**Identifying crystals that contain arsenic with a target minimum direct gap**

Among 14 crystals that contain arsenic, we seek one with a minimum direct gap of 1.2 eV to within 0.1 eV, calculating the minimum direct gap with TPSS in VASP for one candidate at a time. Prior to these calculations, all structures were relaxed using PBEsol. The table below lists the previously known mean atomic mass of each candidate.

```
candidate    structure  mean atomic mass (u)
Al3BAs4            R3m                  48.9
Al2BSbAs2         Imm2                  56.1
Al3AsP2           Imm2                  36.3
Al2SbAs            R3m                  62.7
Al3Ga2InAs6         Pm                  65.4
CaZn2As2         P-3m1                  64.1
Al5GaAs6          P3m1                  54.5
AlIn3As4           R3m                  83.9
Al2InAs2P         P3m1                  58.3
KSnAs           P6_3mc                  77.6
LaZnAgAs2         P3m1                  92.4
Al4As3P           Pmm2                  45.5
In2AsP           P-4m2                  83.9
Li6BiAsO8           P2                  28.3
```

In the case of crystals that contain arsenic, earlier work shows that a higher mean atomic mass is largely associated with a smaller minimum direct gap, and the search is steered accordingly.

1. The first candidate, CaZn2As2, gives a minimum direct gap of 0.6 eV.
2. With the value too low, a lower mean atomic mass is sought, and Al4As3P (45.5 u) is selected. It returns 1.5 eV.
3. The last two results, joined by a straight line, point to a mean atomic mass of about 51.7 u. Among the candidates left, Al5GaAs6 is nearest, with 54.5 u, and gives 1.4 eV.
4. The result is above the target, so Al2SbAs, with a higher mean atomic mass of 62.7 u, is calculated next and gives 0.8 eV.
5. A linear estimate from the last two results suggests that the target corresponds to a mean atomic mass near 57.2 u. The nearest remaining candidate is Al2InAs2P, with 58.3 u, which yields 1.1 eV.

This crystal therefore meets the criterion of 1.2 eV, and the search concludes after five runs.